**Finding a crystal with a given defect formation energy among point defects in crystals that contain antimony**

The question is which of 8 point defects in crystals that contain antimony reaches a defect formation energy of 1.75 eV, to within 0.08 eV. Each candidate is calculated separately with PBE+D3(BJ), using Quantum ESPRESSO.

The table below lists the outward shift of the neighbours for each candidate. These values come from earlier calculations.

| candidate | crystal structure | defect | mean outward shift of neighbours (Å) |
|---|---|---|---|
| LiSbBr4 | R-3m | Sb-on-Li antisite, cell of 24 atoms | 0.041 |
| AlCuSb2Te5 | P3m1 | Al-on-Cu antisite, cell of 36 atoms | 0.040 |
| In2BiSb | P4mm | Bi-on-In antisite, cell of 32 atoms | 0.047 |
| Sb2Se3 | R-3m | Sb-on-Se antisite (6-fold site), cell of 35 atoms | 0.022 |
| BiSb3Te6 | R3m | Bi-on-Sb antisite (site 1 of 3), cell of 30 atoms | 0.052 |
| Bi3SbTe6 | R3m | Bi-on-Te antisite (site 4 of 6), cell of 30 atoms | -0.065 |
| Bi2SbTe3 | P3m1 | Sb vacancy (site 2 of 2), cell of 35 atoms | -0.060 |
| BiSbTe2Se | R3m | Sb-on-Se antisite, cell of 35 atoms | -0.011 |

To decide which candidate to try, we use what is known about point defects in crystals that contain antimony. Earlier results show that those with a larger outward shift of the neighbours mostly have a lower defect formation energy.

Starting with the Sb-on-Li antisite in LiSbBr4, we obtain 0.82 eV. To raise the result, we choose a smaller outward shift of the neighbours. The candidate the Sb-on-Se antisite in BiSbTe2Se (-0.011 Å) gives 0.88 eV. The result is below the target. The next choice is a crystal with a smaller outward shift of the neighbours: the Sb vacancy in Bi2SbTe3, at -0.060 Å. It gives 1.76 eV. No further crystals need to be checked, because this result is within the tolerance. This crystal is the one that was looked for.